At what biaxial strain in the (0001) plane does the density of W3MoSe8 (P-6m2) reach 9.13 g/cm³, to within 0.02 g/cm³? We answer this with calculations using GFN1-xTB in tblite 0.8.0. Runs are available at -1, -0.5, 0, +0.5 and +1 % only, so the answer must be sought among these settings.

Starting at 0 %, the result is 9.30 g/cm³. Our value is too high at this stage. Since stretching a crystal usually lowers its density, the next setting to try is +1 %, and it gives 9.14 g/cm³. This meets the target of 9.13 g/cm³ within the tolerance, and the search ends after two runs.